The task is to find which of 8 films with (001) faces that contain palladium has a work function of 4.88 eV, to within 0.03 eV. The work function is calculated for one candidate at a time with r2SCAN in VASP 6.6.1.

The mean nearest-neighbour distance of each candidate is known from earlier calculations and is listed below.

```
candidate     crystal structure    film  mean nearest-neighbour distance (Å)
PdSe2(001)                 Pa-3   9.4 Å                               2.4507
Ni4Pd(001)                 C2/m  10.6 Å                               2.4374
PdPtAs4(001)             P2_1/c   9.0 Å                               2.4405
HfPdSi(001)                Pnma  15.0 Å                               2.5570
Pd4S(001)               P-42_1c   8.3 Å                               2.2922
PdAs2(001)                 Pa-3  12.0 Å                               2.4383
PdSn(001)                  Pnma  12.6 Å                               2.6684
PdF2(001)                rutile   5.2 Å                               1.9669
```

Earlier results for films with (001) faces that contain palladium show that those with a larger mean nearest-neighbour distance mostly have a smaller work function. This guides the choice of candidates.

First candidate: Ni4Pd(001), giving a work function of 4.43 eV.

Next comes Pd4S(001), chosen for its smaller mean nearest-neighbour distance of 2.2922 Å because the last result was too low, and it yields 4.73 eV.

The value falls short of the target. We therefore moved to PdF2(001), whose mean nearest-neighbour distance is smaller at 1.9669 Å, and obtained 5.46 eV.

Outcome: no match found. The guiding rule, taken together with the results so far, places the mean nearest-neighbour distance of the required crystal between 1.9669 Å and 2.2922 Å. No untried candidate lies in that interval. Closest result recorded: Pd4S(001), with 4.73 eV.